The thickness of a film with (101) faces is sought at which PtS (P4_2/mmc) has a mean nearest-neighbour distance of 2.3072 Å within 0.0010 Å. Each run is a PBE calculation in VASP. The accessible settings are limited to 9.2, 12.2, 15.3 and 18.3 Å.

The first run, at 15.3 Å, gives 2.3026 Å.

Too low. One run gives no direction, so a second is made at 9.2 Å: 2.2854 Å.

The last step moved away from the target, so 18.3 Å, on the other side, comes next: 2.3077 Å.

This meets the target within the tolerance, and no further runs are needed.